Using PBEsol in VASP 6.6.1, I searched for the biaxial strain in the (001) plane at which Fe2PO5 (I4_1/amd) has a density of 4.139 g/cm³, to within 0.007 g/cm³. The available runs cover -2, -1, 0, +1 and +2 % and nothing in between.

I start at 0 % and get 4.177 g/cm³.

At this point the value was too high, and it is known that stretching a crystal usually lowers its density. Following that, I tried +2 %, which gave 4.110 g/cm³.

Drawing a straight line through the last two results puts the target at about +1.1 %. At +1 %, the nearest setting I can use, the result is 4.143 g/cm³.

This result meets the target within the tolerance, and three runs were enough.